For TaCrN (P4/nmm), we look for the share of Cr replaced by Ru that brings the lattice parameter c to 7.6568 Å, within 0.0300 Å. Each run uses PBEsol in the unnamed code. The settings we can actually compute are 0, 25, 50, 75 and 100 %, and that is the full list.

We begin with 25 %, which gives 7.3723 Å. We need a higher value but can't tell the direction from one run, so we check 50 %. It gives 7.4872 Å.

We move in the right direction, just not far enough. Next comes 75 %, and it gives 7.6721 Å. That falls inside the tolerance around the target, and we are done after three runs.

The table below lists every run from above, in the order we ran them.

| share replaced (%) | c (Å) |
|---|---|
| 25 | 7.3723 |
| 50 | 7.4872 |
| 75 | 7.6721 |